To find which of 16 crystals of four elements has an effective hole mass of 1.651 mₑ, within 0.060 mₑ, we run PBEsol calculations in VASP 6.6.1 on one candidate at a time.

Each candidate's minimum direct gap is known from earlier calculations and is shown below.

```
candidate  structure  minimum direct gap (eV)
LaYGa2O6         R32                      3.9
AlGaIn4P6         Cm                      1.0
Ga2BAsP2       I-4m2                      0.4
YScAl2N4      P4/mmm                      0.4
MgGe2SeS2     I4/mmm                      0.4
ScAl2BiO6        R32                      2.5
YSc2InO6         R32                      2.2
TaNbH2O6         R-3                      2.6
Al4Sb2AsP         Pm                      0.6
SrCaTi2O6       Amm2                      2.4
Mg3BeSeS3        R3m                      2.5
Al4SbAs2P      I-42m                      1.1
Mg2BeCdS4         Cm                      2.5
Sc2SnPbO6        R32                      1.3
AlGaInP3      C222_1                      1.5
Mg3ScGaO6        R3m                      2.7
```

Earlier results show a rule for crystals of four elements: if the minimum direct gap is larger, the effective hole mass is mostly larger too. The choice follows this rule.

Candidate one is Al4SbAs2P, and its effective hole mass is 0.248 mₑ. The result is below the target, so we move to a larger minimum direct gap. The crystal Mg3ScGaO6, at 2.7 eV, gives 1.206 mₑ. This lies below the target. A crystal with a larger minimum direct gap comes next, namely LaYGa2O6 (3.9 eV), and the result is 1.620 mₑ. This crystal meets the target within the tolerance, and the search ends after three runs.